### Matching a target density among crystals that contain nitrogen

This search looked for a crystal among 10 crystals that contain nitrogen whose density came to 5.84 g/cm³ within 0.20 g/cm³, calculating each candidate in turn with r2SCAN in VASP 6.6.1. Each candidate was listed with its mean atomic mass, which was known beforehand.

| candidate | structure | mean atomic mass (u) |
|---|---|---|
| Zn2P3C2N | Cc | 33 |
| Sc3ZrN4 | Pm-3m | 35 |
| Mg2HgC3N6 | C2/m | 31 |
| Hf2Al3C2N3 | Imm2 | 50 |
| HfZnAl2N4 | Pm | 44 |
| AlIn2AsN2 | I-4m2 | 60 |
| Hf2TeN2 | Immm | 103 |
| Al2GaIn5Sb2N6 | Pm | 64 |
| TiNb7N8 | Cmmm | 51 |
| La2Y2N3F3 | Pm | 55 |

For crystals that contain nitrogen, earlier results showed that the density was mostly higher where the mean atomic mass was higher. The search made use of this.

1. The first candidate was Zn2P3C2N, with a density of 2.66 g/cm³.
2. This was too low, so a crystal with a higher mean atomic mass came next: Al2GaIn5Sb2N6, with 64 u. It gave 6.20 g/cm³.
3. The linear estimate from the last two results pointed to a mean atomic mass of about 61 u, and AlIn2AsN2, whose mean atomic mass was 60 u, came closest of the remaining crystals. It gave 5.90 g/cm³.

With this result, the crystal that had been sought was found after three runs.